### Tuning the band gap of Al7GaN8 (Pmm2) by strain along [001] under uniaxial stress

To find the strain along [001] under uniaxial stress at which Al7GaN8 (Pmm2) had a band gap of 3.015 eV, within 0.004 eV, a series of PBEsol calculations was run in VASP. The calculations were restricted to the settings 0, +0.5, +1 and +1.5 %, and no other values were accessible.

The first run, at 0 %, gave 3.099 eV. Since the first run was at the limit of the range and gave too high a value, every remaining candidate lay on one side of it. The following run used +0.5 % and returned 3.070 eV. Drawing a straight line through the last two results placed the target near +1.45 %. The closest setting available was +1.5 %, and it gave 3.014 eV. This met the target within the tolerance, which concluded the search.

For reference, the runs were gathered in the following table in chronological order.

```
strain (%)	band gap (eV)
0	3.099
0.5	3.070
1.5	3.014
```